Calculations with PBEsol in GPAW 26.7.0 are used to find the share of S replaced by Te at which the formation energy of GeSnS4 (I-4) comes to -0.15 eV/atom, within 0.02 eV/atom. For this question the available settings are 0, 25, 50, 75 and 100 %. No other values can be computed.

A first run is made at 0 %. It gives -0.34 eV/atom.

The first run used a setting at one end of the available range, and its result was too low. Only settings on one side of it remain, so the next run uses 50 %, which gives -0.16 eV/atom. This meets the target of -0.15 eV/atom within the tolerance, and no further runs are needed.